The task is to identify which of 10 crystals of space group Cm reaches a shear modulus of 21 GPa within 5 GPa. Calculations with PET-MAD-S 1.6 in UPET 0.3.1 treat one candidate at a time. For each candidate, the mean nearest-neighbour distance is known from earlier calculations and is given below.

```
candidate,mean nearest-neighbour distance (Å)
Zr3HfTiN5,2.22
Zn4HgSe2S3,2.39
YScN2,2.30
TaWMoP3,2.46
Li2CuTeS3I,2.40
AlGa4P4N,2.19
Ba4CdSnAs4,2.94
Mg5Cd5Se8S2,2.56
Ga2SnPbAs2P2,2.54
Ga6SbN5,1.97
```

Within crystals of space group Cm, earlier results link a larger mean nearest-neighbour distance to a smaller value of shear modulus in most cases. The candidates are chosen accordingly. Starting with Zr3HfTiN5, the shear modulus is found to be 134 GPa. Because the result is too high, Ba4CdSnAs4 is calculated next. Its mean nearest-neighbour distance of 2.94 Å is larger, and it yields 18 GPa. This crystal fulfils the condition, which concludes the search.